Calculations with PET-OMat-S in UPET 0.3.1 are used to locate the strain along [100] under uniaxial stress at which the transverse strain of SiO2 (C222_1) equals 0.12 % to within 0.03 %. Runs are available only at -2, -1, +1 and +2 %.

Run 1 at -1 %: -0.14 %. The result is below the target. To learn the direction, a run at +1 % follows, which gives 0.12 %. This meets the target of 0.12 % within the allowed deviation. No further runs are needed.